## Selecting from films that contain selenium by ionisation energy

The question is which of 17 films that contain selenium has an ionisation energy of 6.3 eV, within 0.1 eV. The ionisation energy is calculated for one candidate at a time with r2SCAN in VASP. The table below lists the band gap of each candidate, as obtained in earlier calculations.

```
candidate         crystal structure    film  band gap (eV)
Ge2TeSe(010)                     Cm   8.1 Å            1.0
MgBeSe2(11-20)                 P3m1   7.8 Å            3.7
Pb3TeSe2(110)                  P2/m  11.4 Å            0.7
Tl3AsSe3(11-20)                 R3m  14.7 Å            1.3
Sn3TeSeS(11-20)                P3m1   6.4 Å            0.6
CdHgTeSe(11-20)                P3m1   4.6 Å            2.1
RbBSe3(001)                  P2_1/c   5.9 Å            1.9
InAgSe2(110)                  I-42d   8.8 Å            1.4
SnPbSe2(11-20)                 R-3m  17.3 Å            0.8
CaSe(110)                 rock salt  12.5 Å            2.3
HgSe(110)               zinc blende  13.0 Å            0.5
Cd4Te2SeS(11-20)                R3m   8.8 Å            1.8
AlCdAsSe(11-20)                 R3m   6.2 Å            1.4
CdPbSeS(11-20)                 P3m1   8.1 Å            1.8
BeAg2SnSe4(100)                 I-4   8.8 Å            1.2
In2AgAsSe2(100)               I-4m2   4.3 Å            0.6
NaInSe2(11-20)                 R-3m   4.0 Å            2.7
```

Earlier results for films that contain selenium show that those with a larger band gap mostly have a higher ionisation energy. This guides the choice of candidates. The first calculation concerns CdHgTeSe(11-20). Its ionisation energy comes out at 5.7 eV. Because the result lies below the target, the choice falls on a crystal with a larger band gap, namely NaInSe2(11-20) (2.7 eV). The calculated value is 5.8 eV. As the value is too low, a candidate with a larger band gap is selected, namely MgBeSe2(11-20), with 3.7 eV. Its result is 6.3 eV. The result matches the target of 6.3 eV within the tolerance, so this crystal is the one sought, found after three runs.